At which biaxial strain in the (100) plane does the mean nearest-neighbour distance of SiSn (Pmma) come to 2.498 Å, within 0.002 Å? We answered this with GFN1-xTB calculations in tblite 0.8.0. Only -3.6, -2.4, -1.2 and 0 % are available as settings for the runs.

Starting at −2.4 %, we obtain 2.487 Å. It is known that stretching a crystal usually moves its atoms apart. The result so far was too low, so the next setting was −1.2 %. This gave 2.495 Å.

The target was not yet reached, so we went on to 0 %. It gives 2.504 Å. Neither −1.2 % nor 0 % gives a result within the tolerance, although the two settings are neighbours and the target of 2.498 Å lies between their results. The best result is 2.495 Å, for −1.2 %. A straight line through both results reaches the target at roughly −0.8 %.